This page records a search among 10 crystals that contain potassium for a minimum direct gap of 5.700 eV (tolerance 0.200 eV). Each candidate was calculated individually with MS2 as implemented in GPAW 26.7.0. The known mean atomic masses of the candidates are as follows.

| candidate | structure | mean atomic mass (u) |
|---|---|---|
| K2Te | antifluorite | 69 |
| KSnAs | P6_3mc | 78 |
| KSnSb | P6_3mc | 93 |
| KClO3 | R3m | 25 |
| CsK2Bi | Heusler | 105 |
| KLaSe2 | R-3m | 84 |
| KAuSe | Cmcm | 105 |
| KCaF3 | cubic perovskite | 27 |
| CsK2P | Heusler | 61 |
| KZnF3 | cubic perovskite | 32 |

For crystals that contain potassium, earlier results indicate that the minimum direct gap is mostly smaller where the mean atomic mass is higher. The choice of candidates follows this tendency. For KCaF3, the first candidate, the calculated minimum direct gap is 6.838 eV. The value lies above the target. KZnF3, whose mean atomic mass is higher at 32 u, is therefore calculated next and gives 5.884 eV. Since the value is within the tolerance, this crystal is identified as the one sought, and no further candidates need to be examined.